Finding the pressure that gives HfO2 (Pnma) the wanted mean nearest-neighbour distance

To find the pressure that gives HfO2 (Pnma) a mean nearest-neighbour distance of 2.1379 Å (within 0.0004 Å), I ran Quantum ESPRESSO 7.5 with PBE at several settings. We can only run it at 0, 1.5, 3 and 4.5 GPa.

The starting point was 3 GPa, which gave 2.1404 Å. We are too high at this point. It is known that pressure usually brings the atoms closer together. That points to 4.5 GPa, which gives 2.1376 Å. This lies within the tolerance of the target. The search took two runs.